At what strain along [001] under uniaxial stress does the minimum direct gap of ScNbO4 (P2/c) reach 3.956 eV, within 0.008 eV? Calculations with r2SCAN in the unnamed code are used to answer this. The settings open to calculation are restricted to -2, -1, 0, +1 and +2 %.

At 0 %, the starting point, the result is 4.045 eV. This is too high, and a single run cannot show which way to move, so a second run is made at -2 %. It gives 4.123 eV. Linear estimation from the last two runs suggests +2.3 %. Taking the nearest available setting, +2 %, one obtains 3.956 eV. The target of 3.956 eV is met at +2 %, with 3.956 eV, after three runs.